At which pressure does the lattice parameter c of MgSnN2 (P3m1) reach 5.471 Å, within 0.010 Å? Calculations with PBEsol in VASP 6.6.1 answer this. Calculations can be done for 0, 4, 8, 12 and 16 GPa and for no other setting.

A run at 0 GPa comes first. It gives 5.543 Å. So far the result is too high. Since pressure usually shortens the lattice parameters, the next run uses 8 GPa. The result is 5.417 Å. A linear estimate from the last two runs points to about 4.6 GPa. We run at 4 GPa, the closest setting available. The result is 5.476 Å. This falls within the tolerance of the target value, 5.471 Å. The search ends after three runs.